# Volume per atom of Sr2RuSnO6 (I4/m) as a function of strain along [100] under uniaxial stress

This section determines, by PBE calculations in the unnamed code, the strain along [100] under uniaxial stress for which the volume per atom of Sr2RuSnO6 (I4/m) is 13.03 Å³, within 0.01 Å³. The setting can take only the values -3.6, -2.4, -1.2 and 0 %, and no others are available for calculation.

The first run, at 0 %, gives 13.16 Å³. At this stage the result was too high. It is known that stretching a crystal usually gives it more volume. Accordingly, the search moved to -2.4 %, where the calculated value was 13.02 Å³. This satisfies the tolerance. In total the search comprised two runs.